## Searching crystals that contain indium for a wanted formation energy

We looked for a crystal with a formation energy of -0.2299 eV/atom, give or take 0.0500 eV/atom, among 11 crystals that contain indium. Candidates were calculated one by one with LDA in CP2K.

Here is the volume per atom for each candidate, taken from earlier calculations.

```json
[
  {"candidate": "Al2GaIn2P5 (Imm2)", "volume per atom (Å³)": 21.738},
  {"candidate": "InCuBi (I4mm)", "volume per atom (Å³)": 21.703},
  {"candidate": "Al2In2As3N (Amm2)", "volume per atom (Å³)": 21.115},
  {"candidate": "Ga2In4As5P (Cm)", "volume per atom (Å³)": 25.252},
  {"candidate": "AlGa2In3Sb6 (Cm)", "volume per atom (Å³)": 30.804},
  {"candidate": "In2SbAs (P-4m2)", "volume per atom (Å³)": 30.626},
  {"candidate": "In2GeTe4 (R3m)", "volume per atom (Å³)": 28.469},
  {"candidate": "Cs2GaInSe4 (I-42m)", "volume per atom (Å³)": 30.087},
  {"candidate": "Na3YIn2S6 (C2/m)", "volume per atom (Å³)": 20.612},
  {"candidate": "GaIn2Sb3 (P3m1)", "volume per atom (Å³)": 31.777},
  {"candidate": "VInSi2O8 (I-4m2)", "volume per atom (Å³)": 9.890}
]
```

For crystals that contain indium, earlier results point to a rule: a larger volume per atom usually means a higher formation energy. That guides the choice of candidates.

Starting with Al2GaIn2P5, we get -0.4191 eV/atom. That is too low, so next comes a crystal with a larger volume per atom: Ga2In4As5P, at 25.252 Å³. It gives -0.2412 eV/atom. That matches the target of -0.2299 eV/atom, so the search ends here.